For Al4CoNi3 (Im-3m), the in-plane stress depends on the biaxial strain in the (001) plane. The search seeks an in-plane stress of 0.99 GPa, within 0.10 GPa. The calculations use SevenNet with SevenNet-0. The possible settings are -1, -0.5, +0.5 and +1 %. Values between them were not calculated.

The first run is made at +0.5 %. The result is 0.49 GPa.

The last result was too low. In general, more stretching needs more tensile stress. This led to +1 % as the next setting, with a result of 1.03 GPa. The result lies within the tolerance. No further runs were needed.